Calculations with PBEsol in Quantum ESPRESSO 7.5 were used to find the pressure at which the longitudinal speed of sound of BeO (wurtzite) is 11.975 km/s, within 0.020 km/s. Only 0, 3, 6 and 12 GPa can be run, and nothing in between.

I began at 0 GPa and got 11.861 km/s. Result of the first run is too low, and it was taken at the outermost setting. The search therefore continues on the only side left, with 3 GPa, giving 11.980 km/s. That is close enough to 11.975 km/s to be within the tolerance, so no further runs are needed.